The question here is which biaxial strain in the (0001) plane brings the Fermi velocity of AlCu (R-3m) to 9.003 ×10⁵ m/s, with a tolerance of 0.050 ×10⁵ m/s. The runs were done with PBEsol in Quantum ESPRESSO. We can run the calculations at -3, -2, -1 and 0 %, and at no other settings.

Starting at 0 %, we get 9.221 ×10⁵ m/s. Since the first run already used a setting at the edge of the range and gave too high a value, only one direction is left. The run with −2 % gives 8.689 ×10⁵ m/s. A straight line through the last two runs reaches the target at about −0.8 %. The nearest available setting is −1 %, which gives 8.978 ×10⁵ m/s. That is close enough to the target of 9.003 ×10⁵ m/s, and the search stops.